Searching films that contain indium for a target ionisation energy

We search 10 films that contain indium for one with an ionisation energy of 5.5 eV within 0.1 eV, calculating the ionisation energy with PW91 in GPAW for one candidate at a time. A relaxation with PBE provides the crystal structures used here. The table below lists the band gap of each candidate from earlier calculations.

| candidate | crystal structure | film | band gap (eV) |
|---|---|---|---|
| In2SbP(110) | – | 8 Å, Sb at the surface | 0.62 |
| In2BiSb(11-20) | R3m | 7.2 Å | 0.26 |
| InCuO2(11-20) | R-3m | 10.1 Å | 0.22 |
| GaInSbAs(11-20) | P3m1 | 4.4 Å | 1.51 |
| AlIn2AsP2(11-20) | P3m1 | 10.4 Å | 1.15 |
| InSb(110) | zinc blende | 9.4 Å | 0.76 |
| In2AsP(11-20) | R3m | 8.6 Å | 0.97 |
| GaInS3(11-20) | R3c | 12.9 Å | 1.33 |
| InN(11-20) | wurtzite | 3.6 Å | 1.07 |
| GaInAsP(010) | Cm | 6.2 Å | 0.56 |

The choice follows a trend from earlier results for films that contain indium: those with a larger band gap mostly show a higher ionisation energy.

The first candidate, In2AsP(11-20), gives 5.1 eV. To bring the value up, we select GaInS3(11-20), whose band gap of 1.33 eV is larger, and obtain 6.2 eV. The straight line through the last two results meets the target at a band gap of about 1.10 eV, so InN(11-20), with 1.07 eV, comes next. It gives 5.5 eV. With this result, the search finds the crystal that matches the target of 5.5 eV.